Among 16 crystals of space group R3m, we look for one with a minimum optical phonon frequency of 84 cm⁻¹ within 3 cm⁻¹, calculating the minimum optical phonon frequency with PET-OMAD-S in UPET 0.3.1 for one candidate at a time.

Earlier calculations give the bulk modulus of each candidate, as the following table lists.

```
candidate	bulk modulus (GPa)
ZrHf2N4	212.5
Nb3CN	230.1
Mg2Sn2As3	45.3
Si7SnC8	199.4
Ti2Ta2NbSi5	140.1
Ti3Ta2Nb2N7	284.6
InAuP2	80.5
Ga5In2As7	59.6
Ga2In5P7	68.2
ZnCdAsCl	29.3
Ti2Ta3Si2C3	192.6
AlGa3P3N	96.3
GaIn3Sb4	42.2
ZrVWC2	227.2
In3BAs2P2	68.0
In4Sb2AsP	47.6
```

The choice follows a trend from earlier results for crystals of space group R3m: where the bulk modulus is higher, the minimum optical phonon frequency is mostly higher as well.

The first candidate is Si7SnC8, and its minimum optical phonon frequency comes out as 73 cm⁻¹. The result is too low. A higher bulk modulus points to Nb3CN, with 230.1 GPa, and the calculation gives 83 cm⁻¹. With this value within the tolerance, the search has found its crystal after two runs.